Which of 10 phosphorus-doped crystals that contain selenium has a substitution energy of 1.81 eV, within 0.06 eV? I worked through them one at a time with SevenNet-0 calculations in SevenNet 0.13.0.

From earlier calculations I already had the change in volume per atom of each candidate:

| candidate | crystal structure | defect | change in volume (%) |
|---|---|---|---|
| Zr2Sn2Se3S5 | Cm | P-doped, cell of 24 atoms | 0.14 |
| Th2SeN2 | I4/mmm | P-doped, cell of 25 atoms | -1.19 |
| ZnHgTeSe | R3m | P-doped, cell of 28 atoms | -2.18 |
| Mg3SeO2 | P-3m1 | P-doped, cell of 24 atoms | 7.68 |
| BaAl2Se2S2 | Cccm | P-doped, cell of 28 atoms | 0.51 |
| Mg4Te3Se | P-4m2 | P-doped, cell of 32 atoms | -0.04 |
| Pb3SeS2 | P-1 | P-doped, cell of 36 atoms | -0.39 |
| Al2Se3 | R3 | P-doped, cell of 40 atoms | -0.84 |
| Ca6Pb2SeN | Fm-3m | P-doped, cell of 40 atoms | -0.12 |
| Cd3TeSeS | P3m1 | P-doped, cell of 24 atoms | -1.99 |

I chose the next candidate using a trend from earlier results: for phosphorus-doped crystals that contain selenium, a larger change in volume per atom mostly means a higher substitution energy.

For P-doped BaAl2Se2S2, my first candidate, the substitution energy is 2.05 eV. This is too high, so a crystal with a smaller change in volume per atom is next: P-doped Mg4Te3Se, with -0.04 %. It gives 1.77 eV. This crystal is the one I was searching for.